### LiBO2 (P2_1/c): the share of Li replaced by Na at which a target mean nearest-neighbour distance is reached

For LiBO2 (P2_1/c), the share of Li replaced by Na is to be found at which the mean nearest-neighbour distance comes to 1.559 Å, with a tolerance of 0.004 Å. The runs are done with PBEsol in VASP. Only the settings 0, 25, 50, 75 and 100 % can be used for the runs.

A first run at 25 % gives 1.518 Å.

The value is too low. Since the direction is not yet known, 75 % is tried next, and 1.559 Å is obtained. The result lies close enough to the target, and no further runs are needed. In total, two runs were made.